Which crystal, of 9 point defects in crystals that contain titanium, reaches a change in volume per atom of 2.19 %, within 0.20 %? Candidates are calculated singly with rSCAN in VASP.

Below is the distance to the site's neighbours for each candidate, as found in earlier calculations.

| candidate | crystal structure | defect | mean distance to neighbours (Å) |
|---|---|---|---|
| Hf4TiN5 | R-3m | 20% C | 2.21 |
| Ti2AlCu | Cmmm | 25% Zr | 2.82 |
| ZrTiVN3 | P3m1 | 16.7% Cl | 2.70 |
| Ti6C5N | P-3m1 | 16.7% Hf | 2.25 |
| Ti3GeC2 | P6_3/mmc | 25% B | 2.19 |
| ZrHf2Ti2N5 | I4/mmm | 20% O | 2.25 |
| Zr2Hf2TiN5 | R-3m | 20% B | 2.33 |
| TiTaSi4 | P2_1/m | 6.25% Bi | 2.78 |
| Hf3TiN4 | R-3m | 25% C | 2.26 |

In earlier results for point defects in crystals that contain titanium, distance to the site's neighbours and change in volume per atom mostly rise together. A candidate with a larger distance to the site's neighbours is therefore expected to have a larger change in volume per atom.

The first candidate is Ti6C5N with 16.7% Hf, with a change in volume per atom of 3.87 %.

Too high. Next comes Ti3GeC2 with 25% B, with a smaller distance to the site's neighbours of 2.19 Å. Result: 2.26 %.

A match. Search finished after two runs.